### Search over pressure for a target volume per atom in CdAs2O6 (P-31m)

This section determines the pressure required for CdAs2O6 (P-31m) to reach a volume per atom of 10.82 Å³ within 0.02 Å³. All runs were performed in Quantum ESPRESSO at the PBEsol level. Calculations are available only at 0, 1.5, 3 and 6 GPa.

The first setting tested was 0 GPa, giving 11.29 Å³. Because pressure lowers the volume per atom, a result that is too high indicates on which side the next setting lies. 3 GPa was therefore run, giving 11.05 Å³. Joining the last two results by a straight line puts the target at roughly 5.9 GPa. At 6 GPa, the nearest available setting, the result was 10.83 Å³. The target is thus reached at 6 GPa, with 10.83 Å³, after three runs.